PBEsol calculations in VASP 6.6.1 are used to find at which pressure the mean nearest-neighbour distance of Al2Ga4P3N3 (P3m1) equals 2.076 Å, within 0.002 Å. Calculations can be carried out only at the following settings: 0, 3, 6 and 9 GPa.

Starting at 0 GPa, the result is 2.089 Å. It is known that pressure usually brings the atoms closer together. With the current value too high, the search moves to 6 GPa, and the run returns 2.064 Å. Using a straight line through the last two runs, the estimate is about 3.1 GPa. The nearest setting, 3 GPa, yields 2.076 Å. That result lies within the tolerance, so the search stops here after three runs.